Which of the films with (110) faces has the wanted maximum atomic spin moment

Among 11 films with (110) faces, which one reaches a maximum atomic spin moment of 1.818 μB, to within 0.100 μB? Candidates are calculated one by one with PBEsol in VASP 6.6.1. For each candidate, the table below lists the density of states near the Fermi level from earlier calculations.

| candidate | crystal structure | film | DOS within 0.2 eV of the Fermi level (states/eV per atom) |
|---|---|---|---|
| Fe2Ni3Pt(110) | P4/mmm | 3.6 Å | 1.132 |
| MnPtSb(110) | half-Heusler | 8.7 Å | 0.352 |
| Ti3Mn3Rh3Ge2Sn(110) | – | 13 Å, Sn at the surface | 0.560 |
| Ti2W3(110) | – | 11 Å, Ti at the surface | 1.167 |
| ScTiFe2Sb2(110) | – | 8 Å, Sc at the surface | 1.035 |
| InNi6Pd(110) | – | 8 Å, In at the surface | 1.512 |
| ZrCo2Sn(110) | Heusler | 8.8 Å | 0.746 |
| HfAlCo2(110) | – | 9 Å, Al at the surface | 0.797 |
| FeCoNi2B2(110) | Fmm2 | 5.4 Å | 0.947 |
| MnTe(110) | rock salt | 7.9 Å | 0.787 |
| VNiP(110) | half-Heusler | 7.6 Å | 1.105 |

For films with (110) faces, those whose density of states near the Fermi level is higher have mostly had a maximum atomic spin moment that is smaller, according to earlier results. That guides which candidate comes next.

The calculation for FeCoNi2B2(110), the first candidate, gives 2.501 μB. The result is above the target. I turn to a crystal with a higher density of states near the Fermi level, VNiP(110) (1.105 states/eV per atom), which gives 1.758 μB. This is the crystal that was looked for, so the search ends here.